We look for the pressure that brings the minimum direct gap of BaCaW2O8 (I-4) to 4.234 eV, with a tolerance of 0.008 eV. The calculations use PBEsol as implemented in the unnamed plane-wave code. We can run calculations at 0, 5, 10 and 15 GPa, and at no other settings.

At 0 GPa, the starting point, the result is 4.277 eV. With the first run already at an end of the range and its value too high, there was just one direction left to go. Moving that way to 10 GPa gave 4.173 eV.

A linear estimate through the two most recent results points to about 4.1 GPa. At 5 GPa, the nearest setting available, we get 4.229 eV. This is close enough to the target of 4.234 eV, within the tolerance, and the search ends after three runs.

For reference, every run described above is collected in the following table, in the order it was carried out.

| pressure (GPa) | minimum direct gap (eV) |
|---|---|
| 0 | 4.277 |
| 10 | 4.173 |
| 5 | 4.229 |